### Search over strain along [11-20] under uniaxial stress for a target volume per atom in WMo3Se4S4 (P3m1)

The task is to find the strain along [11-20] under uniaxial stress at which the volume per atom of WMo3Se4S4 (P3m1) reaches 19.017 Å³, within 0.040 Å³, using PET-MAD-S 1.6+D3(BJ) calculations in UPET 0.3.1. The available settings were limited to -3, -1.5, 0, +1.5 and +3 %.

Starting at +3 %, the calculation gives 19.580 Å³.
With the value too high, the choice of the next setting follows from the fact that stretching a crystal usually gives it more volume. It is 0 %, with a result of 19.185 Å³.
The last two runs, joined by a straight line, point to about -1.3 %. The run is made at -1.5 %, the nearest available setting, with a result of 18.996 Å³.
That result lies close enough to 19.017 Å³, so no further run is needed.

For reference, each run described above appears in the following table, in order of execution.

\begin{tabular}{lr}
\hline
strain (\%) & volume per atom (Å³) \\
\hline
3 & 19.580 \\
0 & 19.185 \\
-1.5 & 18.996 \\
\hline
\end{tabular}